At which biaxial strain in its plane does the band gap of InTe (single layer) reach 1.656 eV, within 0.030 eV? This section answers the question with PBE calculations in VASP 6.6.1. Calculations are available at -2, -1, 0, +1 and +2 % and at no other settings.

The first run, at -1 %, gives 1.504 eV.

That is too low. To find out which way to move, a second run at -2 % is needed. It gives 1.650 eV. With this result close enough to 1.656 eV, the search ends after two runs.